At which biaxial strain in the (001) plane does the density of RbFeF4 (P4/mmm) equal 3.730 g/cm³, within 0.008 g/cm³? PBEsol calculations in the unnamed code are used to answer this. Runs are available at 0, +1, +2 and +3 % and at no intermediate or further settings.

The first run, at +1 %, gives 3.676 g/cm³.

It is known that stretching a crystal usually lowers its density. With the current value too low, this points to 0 % as the next setting. The run gave 3.731 g/cm³.

The result is within the tolerance, which ends the search. In total, two runs were needed.